Which of 10 films that contain aluminium has an ionisation energy of 5.569 eV, to within 0.040 eV? Each candidate is calculated in turn with rev-vdW-DF2 in CP2K 2026.2. The geometries come from an earlier relaxation with r2SCAN. The candidates and their band gap, taken from earlier calculations, are shown below.

```
candidate,crystal structure,film,band gap (eV)
Sc3AlN4(11-20),R-3m,7.8 Å,0.243
AlGa3PN3(010),Cm,5.0 Å,1.292
AlAs(10-10),wurtzite,3.5 Å,2.574
Al4GaSb5(100),Imm2,8.7 Å,0.781
AlBN2(11-20),R3m,7.1 Å,2.081
GaAlN2(010),Cm,7.9 Å,2.164
AlInO3(10-10),P6_3/mmc,11.4 Å,1.263
ScAl5N6(010),C2/m,8.8 Å,0.815
AlInTl2Se4(100),I-42m,8.0 Å,0.995
Al2GaAsP2(010),Imm2,3.9 Å,2.057
```

In earlier results for films that contain aluminium, those with a larger band gap have mostly had a higher ionisation energy. This trend, which holds for films that contain aluminium, is used to guide the choice.

The first candidate is Sc3AlN4(11-20), with an ionisation energy of 3.590 eV. As the result is too low, the search moves to a larger band gap, choosing GaAlN2(010) (2.164 eV). This gives 5.859 eV. The last two results, joined by a straight line, reach the target at a band gap of approximately 1.918 eV. The next candidate is therefore Al2GaAsP2(010) (2.057 eV), giving 5.882 eV. The result for Al2GaAsP2(010) moved away from the target, against the rule of thumb, so the band gap is not all that counts. As the result is too high, the search moves to a smaller band gap, choosing AlGa3PN3(010) (1.292 eV). This gives 5.551 eV. This is the crystal that matches 5.569 eV, so the search finishes here.